# Sifting through crystals that contain oxygen in pursuit of a given density

Among 11 crystals that contain oxygen, is there one whose density comes to 10.396 g/cm³, within 0.200 g/cm³? The density of each candidate is worked out in turn, using vdW-DF3-opt2 in Quantum ESPRESSO. Each candidate comes with a known mean atomic mass, listed here:

| candidate | structure | mean atomic mass (u) |
|---|---|---|
| LaAlO3 | R-3c | 43 |
| ZnCuO2 | P4/mmm | 40 |
| Ir3RuO8 | Immm | 67 |
| ZnO | rock salt | 41 |
| PH13C16O2 | P-1 | 8 |
| Ge2N2O | Cmc2_1 | 38 |
| ZnCd3O4 | Pm-3m | 58 |
| IrRu3O8 | Immm | 52 |
| ScAgO2 | P6_3/mmc | 46 |
| SrCu2O2 | I4_1/amd | 49 |
| Co2CuPtO4 | P2/c | 55 |

Previous results for crystals that contain oxygen suggest a useful rule: where the mean atomic mass is higher, the density is mostly higher too. The search makes use of this. The first candidate is ZnO, with a density of 6.833 g/cm³. Too low, so we turn to a higher mean atomic mass, choosing Ir3RuO8 (67 u), which gives 10.434 g/cm³. This crystal is the one the search set out to find.